**Searching among crystals that contain chlorine for a given Debye temperature**

The goal is a crystal with a Debye temperature of 349.65 K, within 10.00 K, from among 15 crystals that contain chlorine. Each candidate is computed separately using PBE in the unnamed plane-wave code. Earlier calculations give the mean nearest-neighbour distance for every candidate. The values are as follows.

| candidate | structure | mean nearest-neighbour distance (Å) |
|---|---|---|
| BaCaNCl | R3m | 2.686 |
| NaLiH4Cl2O2 | Cmcm | 1.477 |
| Cs2HfCl6 | Fm-3m | 2.768 |
| GaAgAsCl | I2_12_12_1 | 2.465 |
| SrClF | P4/nmm | 2.721 |
| Na2Li4MnCl8 | I4/mmm | 2.621 |
| NaLi3H8Cl4O4 | C2/m | 1.460 |
| Cs2WCl6 | Fm-3m | 2.692 |
| CaClF | P4/nmm | 2.574 |
| In4Br3Cl | Cm | 2.999 |
| Na3LiH8Cl4O4 | C2/m | 1.491 |
| Ba2SiN2Cl2 | C2/m | 2.385 |
| LiAgCl2 | Pmn2_1 | 2.437 |
| Rb2WCl6 | Fm-3m | 2.660 |
| LiGaAsCl | I2_12_12_1 | 2.411 |

In earlier results for crystals that contain chlorine, the mean nearest-neighbour distance and the Debye temperature mostly move in opposite directions: a larger mean nearest-neighbour distance comes with a lower Debye temperature. The search uses this.

LiGaAsCl is calculated first and gives a Debye temperature of 216.05 K. A value below the target calls for a smaller mean nearest-neighbour distance. The choice is NaLiH4Cl2O2, whose mean nearest-neighbour distance is 1.477 Å, and its result is 361.95 K. A straight line through the last two results puts the target at a mean nearest-neighbour distance of about 1.556 Å. Of the remaining candidates, Na3LiH8Cl4O4 is nearest, with 1.491 Å. It gives 349.86 K. This crystal fulfils the condition. The search ends after three runs.